The question is which of 12 crystals of space group Pm-3n has a density of 6.79 g/cm³, within 0.50 g/cm³. The density is calculated with LDA in the unnamed code, one candidate at a time.

For all candidates, the mean atomic mass is known in advance:

| candidate | mean atomic mass (u) |
|---|---|
| Se | 79 |
| MgO | 20 |
| Be | 9 |
| CaPd3O4 | 53 |
| V3Si | 45 |
| Pd | 106 |
| Nb3Pb | 121 |
| Ta3Sb | 166 |
| LaPd3S4 | 73 |
| Sn | 119 |
| Mg | 24 |
| Ta | 181 |

Since earlier results for crystals of space group Pm-3n mostly pair a higher mean atomic mass with a higher density, the search is steered accordingly.

1. Starting with Ta, the result is 17.01 g/cm³.
2. Since the result lies above the target, the next candidate should have a lower mean atomic mass. The choice is LaPd3S4 (73 u), giving 6.69 g/cm³.

The crystal sought is thus found, its value meeting the target of 6.79 g/cm³ within the tolerance.